### Which of the carbon vacancies in crystals that contain nitrogen comes closest to the target defect formation energy

The question for this part of the work was which of 12 carbon vacancies in crystals that contain nitrogen reaches a defect formation energy of 2.035 eV, within 0.070 eV. We answered it with PBEsol calculations in Quantum ESPRESSO, one candidate after another.

For each of the candidates, the maximum shift of a host atom is available from previous calculations, as shown below.

```
candidate  crystal structure                                                                  defect  max. shift of a host atom (Å)
V4C3N                  Pm-3m                                             C vacancy, cell of 31 atoms                          0.123
Ti3CN2                 P-3m1                                             C vacancy, cell of 47 atoms                          0.075
Zr2HfCN2                P3m1                                             C vacancy, cell of 23 atoms                          0.061
Nb2VCN2               I4/mmm                                             C vacancy, cell of 29 atoms                          0.096
Ti2CN                   Amm2                               C vacancy (site 2 of 3), cell of 23 atoms                          0.094
ZrNbCN                P4/mmm                                             C vacancy, cell of 31 atoms                          0.127
Nb3CN2                 P-6m2                                             C vacancy, cell of 23 atoms                          0.029
HfTiCN                   R3m                              C vacancy (next to 6 Ti), cell of 31 atoms                          0.119
ZrNb3C2N2               P3m1                     C vacancy (next to 3 Nb and 3 Zr), cell of 31 atoms                          0.062
HfTi2CN2                  Cm  C vacancy, −1.5% biaxial strain in the (11-20) plane, cell of 23 atoms                          0.093
Hf4CN3                  Cmmm                                             C vacancy, cell of 31 atoms                          0.057
Zr3CN                    R32                                             C vacancy, cell of 29 atoms                          0.094
```

Among carbon vacancies in crystals that contain nitrogen, a larger maximum shift of a host atom has generally gone together with a lower defect formation energy in earlier results, so the search was steered accordingly.

1. For the C vacancy in V4C3N, the first candidate, the defect formation energy turned out to be -0.370 eV.
2. That was lower than wanted, so the search continued with the C vacancy in Nb3CN2, which has a smaller maximum shift of a host atom at 0.029 Å. Its result was 1.989 eV.

This is the crystal that was sought, so the search ended here after two runs.